## Going through crystals of four elements to match a band gap

Which of 9 crystals of four elements has a band gap of 3.94 eV, within 0.20 eV? To find out, we run PBE calculations in Quantum ESPRESSO, one candidate per run.

From earlier calculations we already know the mean nearest-neighbour distance of each candidate:

```
candidate    structure  mean nearest-neighbour distance (Å)
Mg3Cd4Te6Se        R3m                                 2.80
GeSnTeSe        P4/mmm                                 3.01
GaIn3SbAs3          Pm                                 2.63
AlIn2As2P           Cm                                 2.49
KScCd2F8            Cm                                 2.10
Sr2TaGaO6         C2/m                                 2.11
KNb2CuO6           R32                                 2.07
Mn3Fe2RuAs3       Amm2                                 2.44
Sr2HfTiO6         Pmm2                                 2.10
```

So for crystals of four elements, earlier results say the mean nearest-neighbour distance and the band gap mostly move in opposite directions. A larger mean nearest-neighbour distance tends to mean a smaller band gap, and we pick on that basis. The search opens with GeSnTeSe, with a band gap of 0.00 eV. Below the target. Next is Sr2TaGaO6, whose mean nearest-neighbour distance is smaller at 2.11 Å, giving 4.16 eV. The result exceeds the target, and the search turns to a larger mean nearest-neighbour distance. The choice is Mn3Fe2RuAs3, at 2.44 Å, which yields 0.00 eV. Between 2.11 Å and 2.44 Å: that's the mean nearest-neighbour distance the wanted crystal should have, judging by the results and the rule we followed. Unfortunately, none of the untried candidates has a mean nearest-neighbour distance in that interval, so there's nothing left to pick. Of the three runs we made, the one that got nearest was for Sr2TaGaO6, at 4.16 eV.